# Setting the density of CdTe (wurtzite) through the biaxial strain in the (0001) plane

Target: a density of 5.76 g/cm³ for CdTe (wurtzite), within 0.01 g/cm³. The setting varied is biaxial strain in the (0001) plane, and each run is carried out with PBEsol in VASP. Calculations can be carried out only at -0.8, 0, +0.8 and +1.6 %, so any answer is restricted to these settings.

At 0 %, the initial run yields 5.82 g/cm³. Because stretching a crystal usually lowers its density and the current value is too high, the workflow selects +1.6 % as the next setting. It returns 5.71 g/cm³. A straight line through the last two runs reaches the target at about +0.87 %. The nearest available setting is +0.8 %, which gives 5.76 g/cm³. That is within the tolerance of the target value, and no further runs are needed.